At what pressure does the band gap of Cs2Pb2I3Br3 (Pmmm) reach 1.65 eV, within 0.02 eV? Calculations with r2SCAN in the unnamed plane-wave code answer the question. The calculations could be run only at 0, 0.5, 1 and 2 GPa.

We start at 2 GPa. The result is 1.29 eV.

The first result, from an end of the range, was too low. All remaining settings lie on one side of it. The next choice is 0.5 GPa. That run returns 1.55 eV.

By a linear estimate, the target lies near -0.08 GPa. The next run uses the closest setting, 0 GPa. It returns 1.64 eV.

This meets the target closely enough, and the search ends.